Our aim was to locate the thickness of a film with (110) faces at which BP (zinc blende) has a band gap of 0.78 eV, allowing a deviation of 0.02 eV, and we did this through a series of r2SCAN+D4 calculations in the unnamed plane-wave code. Only the settings 6.4, 8, 9.6 and 11.3 Å were available for runs, and no values between them have been computed.

At 11.3 Å, the first calculation returned 0.47 eV. Since the first result was too low and had come from a setting at the edge of the range, every remaining candidate lay on a single side of it. The search moved to 9.6 Å, and this run gave 0.73 eV. That step was in the right direction but fell short, and going on to 8 Å gave 0.78 eV. Since this is within the tolerance, the search was complete.